At which pressure does the lattice parameter c of KLaZr2Se6 (P4/mmm) reach 10.107 Å, within 0.010 Å? PBEsol calculations in the unnamed plane-wave code answer this. The entries for this crystal cover 0, 1.5, 3, 4.5 and 6 GPa and no other settings.

First run: 4.5 GPa, giving 10.148 Å.

The value so far is too high. Since pressure usually shortens the lattice parameters, the next run uses 6 GPa, which gives 10.101 Å. With this run the target of 10.107 Å is reached within the tolerance, after two runs in all.